For Ca7La (P-6m2), the biaxial strain in the (0001) plane is changed until the volume per atom is 40.532 Å³, within 0.080 Å³. All runs are done with SevenNet-0 in SevenNet. Only the values -3, -2, -1 and 0 % can be sampled in the calculations.

The starting point is -1 %. It gives 41.084 Å³. The value so far is too high. We know that stretching a crystal usually gives it more volume. The next run therefore used -2 %. It gave 40.541 Å³. With 40.541 Å³ at -2 %, the target of 40.532 Å³ is met. In total, two runs were made.